At which pressure does the lattice parameter a of Ni3Cu3Sn2 (Pm) reach 4.6018 Å, within 0.0050 Å? We answer this with MACE-MPA-0 calculations in MACE 0.3.16. You can only run the calculation at the following settings: 0, 2.5, 5 and 10 GPa.

We start at 0 GPa and get 4.6513 Å. So far the value is too high. Since pressure usually shortens the lattice parameters, the next run uses 5 GPa, which gives 4.5984 Å. We are within the tolerance now, so the search stops here after two runs. By interpolation, the setting for exactly 4.6018 Å is about 4.68 GPa.